## Tuning the mean nearest-neighbour distance of Mg3Zn5O8 (Pm) through the biaxial strain in the (001) plane

We now ask at which biaxial strain in the (001) plane the mean nearest-neighbour distance of Mg3Zn5O8 (Pm) reaches 1.975 Å, to within 0.001 Å, and we answer this with calculations using PBE in VASP. In answering this, we are restricted to the settings at which a run can be made, namely -1, 0, +1 and +2 %.

We begin at -1 %, where the calculation yields 1.963 Å. To correct a value that is too low, we use the fact that stretching a crystal usually moves its atoms apart. It points to +1 % as the next setting, for which we find 1.975 Å. Since this is within the tolerance of the target, the search ends at this point.